Calculations with PBE in Quantum ESPRESSO serve to establish the strain along [0001] under uniaxial stress at which NaMn7O7F (P3m1) attains a uniaxial stress of 0.9 GPa, within 0.1 GPa. The available runs are restricted to the settings -1.6, -0.8, +0.8 and +1.6 %.

Starting at −0.8 %, the calculation returns −0.4 GPa.

As the current value is too low and more stretching needs more tensile stress, the search moves to +1.6 %. The result there is 0.9 GPa.

The value is within the tolerance of the target, so the search stops here, after two runs in total.